Our aim is to tune the biaxial strain in the (0001) plane until the volume per atom of Cd6TeS5 (P3m1) equals 25.789 Å³ within 0.060 Å³, with every step computed using Stillinger-Weber in LAMMPS. A run is possible at each of -2.25, -1.5, -0.75 and 0 %, and these are the only settings we can use.

The search opens with a run at -1.5 %, and the result is 25.631 Å³.

The result up to this point is too low. It is known that stretching a crystal usually gives it more volume, so the setting has to be shifted accordingly, and with 0 % the calculation gives 26.188 Å³.

A straight line through the last two runs reaches the target at about -1.07 %. The nearest available setting is -0.75 %, and there the result is 25.910 Å³.

No available setting reaches the target. The two neighbouring settings -1.5 % and -0.75 % bracket 25.789 Å³, yet both results miss it by more than the tolerance. Of these, -0.75 % comes closest with 25.910 Å³, and a linear interpolation places the target at about -1.08 %.